## A survey of films that contain zinc in pursuit of a target electron affinity

Calculations with LDA in CP2K are used to identify which of 10 films that contain zinc reaches an electron affinity of 4.496 eV, within 0.040 eV. The candidates are treated one at a time. The atomic positions and cell shapes come from a prior relaxation at the PBEsol level. Earlier calculations provide the band gap of each candidate, as listed below.

```
candidate          crystal structure                    film  band gap (eV)
Zn5Se2S3(100)                     C2                  17.3 Å           1.20
ZnCd3Se4(11-20)                 P3m1                   6.3 Å           1.81
Zn4SeS3(010)                      Cm                   5.8 Å           2.59
ZnS(110)                 zinc blende                   3.8 Å           2.86
Zn3CdHgSe5(100)                 Imm2                   4.1 Å           1.77
Zn3Hg2S5(11-20)                    –   8 Å, S at the surface           1.48
Zn2TeS(11-20)                   P3m1                   6.1 Å           2.08
Mg4ZnO5(100)                    C2/m                   4.3 Å           0.37
MgZn3O4(11-20)                   R3m                   8.1 Å           1.52
Zn3Hg2SeS4(11-20)                  –  8 Å, Se at the surface           1.45
```

Earlier results for films that contain zinc show that those with a larger band gap mostly have a smaller electron affinity, and this guides the choice among the candidates. For ZnS(110), the first crystal examined, the result is 3.261 eV. Since the value is too low, the next candidate should have a smaller band gap. Zn5Se2S3(100), with 1.20 eV, gives 4.497 eV. With this value close to 4.496 eV, the search has found its crystal after two runs.